## Locating a crystal with a given elastic constant C11 among crystals that contain oxygen

Which of 12 crystals that contain oxygen has an elastic constant C11 of 310.0 GPa, to within 10.0 GPa? The elastic constant C11 is calculated for one candidate at a time, with PBEsol in VASP 6.6.1.

For each candidate the formation energy is known from earlier work, and the values are shown below.

```
candidate          structure  formation energy (eV/atom)
HfSnO3      cubic perovskite                     −2.5259
Sc4ZnCdO8              F-43m                     −2.9540
TiRuO4                I4_1md                     −2.0987
ScInCu2O4               R-3m                     −1.8096
Ba2ZrTiO6              Fm-3m                     −3.3099
BaSrHfTiO6             F-43m                     −3.3588
KGaO2                   R-3m                     −1.7934
BiVO4                 P4/nbm                     −1.9974
ZrCdO3                   R3c                     −2.5248
Rb2NaAuO              P4/mmm                     −0.6791
RbO2                  I4/mmm                     −0.8581
SrMoO4                I4_1/a                     −2.6421
```

Previous work on crystals that contain oxygen shows that a higher formation energy mostly comes with a lower elastic constant C11, which gives us a sensible order in which to try the candidates.

The search begins with SrMoO4, for which the result is 120.2 GPa. The result is below the target, so we move to a crystal with a lower formation energy. We choose BaSrHfTiO6 (−3.3588 eV/atom), which gives 341.8 GPa. A linear estimate from the last two results suggests a formation energy of about −3.2560 eV/atom. Among those left, Ba2ZrTiO6 is nearest, with −3.3099 eV/atom. Its result is 316.7 GPa. This crystal meets the requirement, so no further candidates need to be checked.